## Which of the crystals that contain copper has the wanted mean nearest-neighbour distance

This search goes through 8 crystals that contain copper to find one with a mean nearest-neighbour distance of 2.3667 Å within 0.0100 Å. Candidates are calculated one by one using PW91 in SIESTA 5.4.2. Before starting, here is the mean atomic mass of every candidate, taken as known.

```
candidate          mean atomic mass (u)
Cu2PtW (P4/mmm)                  126.50
MgCuPCl (Pmm2)                    38.57
BaCu2O2 (I4/mmm)                  59.28
BaCu2Se2 (I4/mmm)                 84.47
Ga4NiCu4Pd (P4mm)                 69.82
LaCuNCl (R3m)                     62.98
BaCu2S2 (I4/mmm)                  65.71
Al3CoCu (P3m1)                    40.69
```

For crystals that contain copper, earlier results suggest that the mean atomic mass and the mean nearest-neighbour distance rise together: a higher mean atomic mass mostly means a larger mean nearest-neighbour distance. The choice of candidate follows this rule.

Our first candidate, Al3CoCu, gives a mean nearest-neighbour distance of 2.4417 Å.

That is too high, so we move to a crystal with a lower mean atomic mass: MgCuPCl, at 38.57 u. It gives 2.3588 Å.

With this result, the crystal we were after has been found.